The question addressed here is the biaxial strain in the (110) plane needed for the volume per atom of AlCo (CsCl type) to reach 11.77 Å³ within 0.01 Å³. It is answered by PBE calculations run in the unnamed code. Calculations are available only at -0.5, 0, +0.5 and +1 %.

The initial run is made at 0 % and gives 11.60 Å³. It is known that stretching a crystal usually gives it more volume. Given a result that is too low, the search continued with +0.5 %, which gave 11.68 Å³. A straight line through the last two runs reaches the target at about +1.06 %. The nearest available setting is +1 %, which gives 11.77 Å³. This satisfies the tolerance around the target 11.77 Å³, and the search concludes after three runs.